Calculations with CAM-B3LYP in VASP 6.6.1, done one candidate at a time, are used to find which of 15 crystals of three elements has a minimum direct gap of 10.009 eV within 0.200 eV. The geometries used here come from an earlier relaxation with HSE06. The mean atomic mass of each candidate is already known:

```json
[
  {"candidate": "B2AsN", "structure": "P-4m2", "mean atomic mass (u)": 27.6},
  {"candidate": "ZnSiO3", "structure": "Amm2", "mean atomic mass (u)": 28.3},
  {"candidate": "CaTiO3", "structure": "I4/mcm", "mean atomic mass (u)": 27.2},
  {"candidate": "LaAlO3", "structure": "R-3c", "mean atomic mass (u)": 42.8},
  {"candidate": "TiGeO4", "structure": "I-4", "mean atomic mass (u)": 30.7},
  {"candidate": "GaAgTe2", "structure": "I-42d", "mean atomic mass (u)": 108.2},
  {"candidate": "GeCO4", "structure": "I-4", "mean atomic mass (u)": 24.8},
  {"candidate": "SiGeO4", "structure": "I-4", "mean atomic mass (u)": 27.5},
  {"candidate": "MgSiAs2", "structure": "I-42d", "mean atomic mass (u)": 50.6},
  {"candidate": "ScAgO2", "structure": "R-3m", "mean atomic mass (u)": 46.2},
  {"candidate": "CuScO2", "structure": "R-3m", "mean atomic mass (u)": 35.1},
  {"candidate": "ZnSnO3", "structure": "Amm2", "mean atomic mass (u)": 46.4},
  {"candidate": "LiScO2", "structure": "R-3m", "mean atomic mass (u)": 21.0},
  {"candidate": "GeSnO4", "structure": "I-4", "mean atomic mass (u)": 42.6},
  {"candidate": "ZnGeO3", "structure": "Amm2", "mean atomic mass (u)": 37.2}
]
```

Earlier results for crystals of three elements show that those with a higher mean atomic mass mostly have a smaller minimum direct gap. This guides the choice among the candidates.

The search opens with ZnSiO3, whose minimum direct gap comes out as 8.055 eV. Since the result falls short of the target, GeCO4 follows, its mean atomic mass being lower at 24.8 u. The result is 10.691 eV. With the result too high, SiGeO4 is chosen for its higher mean atomic mass of 27.5 u. It returns 9.980 eV. This crystal matches the target of 10.009 eV and is the one that was looked for. The search ends after three runs.